This search seeks the biaxial strain in the (100) plane for which the volume per atom of KLiSnN2 (P-4m2) equals 17.42 Å³ within 0.03 Å³. All runs are r2SCAN calculations in VASP. Only the settings -1, -0.5, 0, +0.5 and +1 % are available for calculation.

The first run, at 0 %, gives 17.14 Å³. The last result was too low. The relevant physical fact is that stretching a crystal usually gives it more volume. Accordingly, +1 % was chosen next. This run gave 17.41 Å³. This result matches the target of 17.42 Å³ within the tolerance. The search ends here, after two runs.